The target is a volume per atom of 14.371 Å³ for LiSbO2 (Pmma), within 0.020 Å³, and the setting to be found is the biaxial strain in the (001) plane. All runs use PBE in VASP. Calculations can be run only at the following settings: 0, +1, +2 and +3 %.

A first run at 0 % gives 14.195 Å³. The value so far is too low. Since stretching a crystal usually gives it more volume, the next run moves to +1 %, which gives 14.358 Å³. That is within the accepted range of the target, so the search finishes here.